We look for a crystal among 9 crystals that contain aluminium whose band gap is 2.9 eV, to within 0.2 eV. Each candidate is calculated in turn, using HSE06 in VASP 6.6.1. All calculations start from structures that r2SCAN had already relaxed. The table below lists the mean atomic mass of each candidate, which is already known.

| candidate | structure | mean atomic mass (u) |
|---|---|---|
| AlGa2Sb3 | P3m1 | 88.6 |
| AlAuTe2 | P-3m1 | 119.8 |
| Al2GaAs3 | P3m1 | 58.1 |
| AlGa3TlN5 | R3m | 51.1 |
| La2ScAlO6 | P4/mmm | 44.6 |
| AlMo4S8 | F-43m | 51.3 |
| La2ScAlO6 | C2/m | 44.6 |
| Sc3Al3GaBN8 | Pm | 25.5 |
| Sc3Al3Ga3In2BN12 | P3 | 34.7 |

Among crystals that contain aluminium, a higher mean atomic mass mostly goes with a smaller band gap. The search uses this rule to choose the next candidate.

The calculation for AlMo4S8 comes first. It yields 0.0 eV. The value is below the target. The next candidate needs a lower mean atomic mass. Sc3Al3Ga3In2BN12 has 34.7 u and gives 2.8 eV. This crystal meets the requirement. The search ends after two runs.